Selection among single layers by minimum direct gap

Candidates are calculated one after another until one has a minimum direct gap of 1.35 eV, within 0.05 eV. The pool holds 9 single layers. The method is PBE+D3(BJ) in VASP. The mean nearest-neighbour distance of every candidate is known from earlier calculations. It is listed below.

| candidate | mean nearest-neighbour distance (Å) |
|---|---|
| TaVO5 | 1.79 |
| LiCuBr2 | 2.49 |
| Ga6Te3Se2S | 2.50 |
| Sb2S2IBr | 2.66 |
| PtPI | 2.55 |
| In2Te5 | 2.83 |
| InBiSb4Te9 | 3.00 |
| InSb2Se4Br | 2.71 |
| GaIn3Se3S | 2.54 |

The choice of candidate follows a rule for single layers. In earlier results, a larger mean nearest-neighbour distance mostly came with a smaller minimum direct gap. The search starts with Sb2S2IBr. The result is 1.82 eV. The target is lower. Hence InBiSb4Te9 is tried, whose mean nearest-neighbour distance is larger at 3.00 Å. Its value is 0.79 eV. If the last two results are joined by a straight line, the target corresponds to a mean nearest-neighbour distance of roughly 2.82 Å. Among those not yet calculated, In2Te5 (2.83 Å) is nearest, and the result is 1.32 eV. With this result the search is complete after three runs. This crystal is the answer.